Question: which of 12 crystals that contain cobalt reaches a formation energy of 0.442 eV/atom, within 0.040 eV/atom? Candidates are taken one by one and calculated with PBEsol in VASP. Here are the mean nearest-neighbour distances of all candidates, taken from earlier calculations.

| candidate | structure | mean nearest-neighbour distance (Å) |
|---|---|---|
| MnCo2Pt | Pmmm | 2.4431 |
| Co2As | P4/nmm | 2.2642 |
| Al8CoNi4Rh | P2/m | 2.4217 |
| Ti2V2Mn2FeCo | P4mm | 2.4706 |
| Co2Pd | P4/mmm | 2.4706 |
| Co3WSi4 | R3 | 2.3138 |
| Co5Ni2Pt3 | P3m1 | 2.4725 |
| Mn3GaCo4 | I4/mmm | 2.4230 |
| Co2NiPtSi2Ge2 | I4mm | 2.3899 |
| CoAgIr | Imm2 | 2.5505 |
| Co2AgMo | P4/mmm | 2.5695 |
| CoNiSi2 | P2_1 | 2.3179 |

Among crystals that contain cobalt, a larger mean nearest-neighbour distance has mostly gone with a higher formation energy in earlier results. The search uses this to pick candidates.

First calculated: Al8CoNi4Rh, giving -0.687 eV/atom. The result is too low. We move to a crystal with a larger mean nearest-neighbour distance, Co2AgMo (2.5695 Å), which gives 0.415 eV/atom. Since this lies within the tolerance, the search ends with this crystal.